This section describes a search among 12 crystals of space group Pm for one whose minimum direct gap equals 1.1 eV, within 0.1 eV. Each candidate is calculated individually with LDA in PySCF 2.15.1. All calculations were performed on structures that had been relaxed beforehand with PBE+D3(BJ).

The mean atomic mass is already known for each candidate and is listed in the following table.

| candidate | mean atomic mass (u) |
|---|---|
| WMoS4 | 68 |
| W4Se5S3 | 102 |
| W2Mo2TeSe7 | 103 |
| W4Te3S5 | 107 |
| W2Mo2Se5S3 | 88 |
| W2Mo2SeS7 | 72 |
| Sn4SeS7 | 65 |
| BiSb3Te2Se4 | 115 |
| Sn2Se3S | 84 |
| Sn4Se3S5 | 73 |
| TaReS4 | 83 |
| NbAlBr2N2 | 51 |

For crystals of space group Pm, previous results indicate that the minimum direct gap is mostly smaller where the mean atomic mass is higher. The next candidate is chosen on this basis.

The first candidate is W2Mo2TeSe7, whose minimum direct gap comes out as 0.9 eV. As the result is too low, a candidate with a lower mean atomic mass is taken next. For W4Se5S3 (102 u), the calculation gives 1.2 eV. The value agrees with the target of 1.1 eV within the tolerance, so this crystal is the one being looked for.